We want the biaxial strain in the (001) plane at which the density of Sr2SnO4 (I4/mmm) comes to 5.455 g/cm³, give or take 0.010 g/cm³. Calculations with CHGNet 0.3.0 in the chgnet package should tell us. Keep in mind that the calculations can only be done at -2, -1, 0, +1 and +2 %.

Starting point: 0 %, which gives 5.529 g/cm³. So far the result is too high. We know that stretching a crystal usually lowers its density, so that points to +2 % as the next setting. It gives 5.386 g/cm³. The straight line through the two most recent runs hits the target around +1.0 %. At +1 %, the nearest available setting, we get 5.456 g/cm³. Good enough: it is inside the tolerance band around 5.455 g/cm³, so no further runs are needed.